**Finding the shear strain between [110] and [001] at which SrVO3 (cubic perovskite) reaches a wanted mean nearest-neighbour distance**

We look for the shear strain between [110] and [001] at which SrVO3 (cubic perovskite) has a mean nearest-neighbour distance of 2.0714 Å (to within 0.0006 Å), using r2SCAN in the unnamed code. Runs can be performed at 0, +2.25, +4.5 and +6.75 %, but not at any intermediate setting.

Our first run is at 0 % and gives 2.0794 Å. The first run used an end setting of the range and gave a value that is too high, so only settings on one side remain. We therefore continue with +4.5 %, which gives 2.0711 Å.

This lies within the tolerance, which completes the search. By interpolation, the setting for exactly 2.0714 Å is close to +4.34 %.